Calculations with PET-MAD-S 1.6, run in UPET, are used here to find the strain along [0001] under uniaxial stress that brings the volume per atom of Ti2CN (R-3m) to 9.944 Å³ within 0.008 Å³. Here the choice is restricted: a run can be set up at -1.6, -0.8, 0, +0.8 and +1.6 %, but nowhere else.

The first run, at 0 %, gives 9.903 Å³.

It is well established that stretching a crystal usually gives it more volume. Given that the current value is too low, +0.8 % is the natural next choice, and it yields 9.943 Å³.

That is within the tolerance, so the search ends after two runs.